# Finding the right share of Zr replaced by Hf for a target distance to the site's neighbours of ZrH (P4_2/mmc)

We want to find the share of Zr replaced by Hf at which ZrH (P4_2/mmc) has a distance to the site's neighbours of 2.0164 Å, to within 0.0002 Å. The calculations use r2SCAN in VASP. Only the settings 0, 6.25, 12.5 and 25 % can actually be computed here.

The first run, at 0 %, gives 2.0451 Å. We started at the edge of the range and landed too high. From here the search can only go one way, so we try 12.5 %. This gives 2.0158 Å.

The target now lies between the results at 0 % and 12.5 %, so we try 6.25 %, which lies in between. It gives 2.0164 Å. That meets the target, so we stop after three runs.